Which of 10 crystals that contain gallium has an effective electron mass of 0.135 mₑ, within 0.010 mₑ? The effective electron mass is calculated with PBE in the unnamed plane-wave code, one candidate at a time.

Earlier calculations give the band gap for each candidate. The values are listed below.

| candidate | structure | band gap (eV) |
|---|---|---|
| Ga4In4As3P5 | Amm2 | 0.3 |
| Al2Ga3SbAs4 | Imm2 | 0.4 |
| Ga6PN5 | P31m | 1.2 |
| MgGa2O4 | Imma | 2.5 |
| Al4GaBN6 | Cm | 3.7 |
| Mg5ZnAl3GaO12 | Cm | 2.8 |
| Sc3Zn2GaO8 | R-3m | 2.9 |
| GaBiO3 | R-3c | 2.4 |
| YAlGa4N6 | Cm | 2.0 |
| AlGa2In2P5 | I-4m2 | 1.1 |

We rely on a trend seen in crystals that contain gallium. There, the effective electron mass is mostly larger when the band gap is larger. The trend applies only to crystals that contain gallium.

For the first candidate, GaBiO3, the effective electron mass is 0.450 mₑ.

Above target. We move to a smaller band gap and calculate Ga4In4As3P5, at 0.3 eV. This gives 0.031 mₑ.

A linear estimate from the last two results points to a band gap of about 0.8 eV. The closest candidate left is AlGa2In2P5, with 1.1 eV. Its result is 0.099 mₑ.

The last two results, joined by a straight line, suggest a band gap of about 1.5 eV. Next is Ga6PN5, whose band gap of 1.2 eV comes nearest. It gives 0.135 mₑ.

This crystal is the one we were looking for. The search ends after four runs.